A hunt through crystals of space group Cm that contain nitrogen for a target minimum direct gap

We are looking for a crystal with a minimum direct gap of 2.158 eV, within 0.100 eV, among 16 crystals of space group Cm that contain nitrogen. The minimum direct gap of each candidate is calculated with PBE in the unnamed code, one by one. To guide the search, the mean atomic mass of each candidate is listed below:

```
candidate   mean atomic mass (u)
Sc2Ga3InN6                 41.50
SiGeN2O                    28.95
Ga3AlN4                    36.52
InAlN2                     42.45
AlGa5N6                    38.30
AlIn2BN4                   40.43
Y2Al3BN6                   29.47
YSc2In3N6                  50.61
AlGaIn4N6                  53.34
GaAlN2                     31.18
ScAl3Ga2N6                 29.12
Al3Ga2BN6                  26.27
YInB2N4                    35.17
Y2TaNO8                    41.73
Mg2ZnSi3N6                 23.52
YSc2Ga3N6                  39.34
```

Previous results give us a rule of thumb for crystals of space group Cm that contain nitrogen. When their mean atomic mass is higher, their minimum direct gap is mostly smaller, and this guides the choice. First up is Y2Al3BN6, and its minimum direct gap is 2.315 eV. That is too high, so the next pick has a higher mean atomic mass: GaAlN2, at 31.18 u. It gives 2.757 eV. So GaAlN2 went the wrong way. The rule of thumb does not always hold, and the mean atomic mass is only part of the picture. Since the result is too high, I moved to Ga3AlN4, whose mean atomic mass is higher at 36.52 u, and this gives 2.222 eV. This crystal fits the target of 2.158 eV, and the search ends here.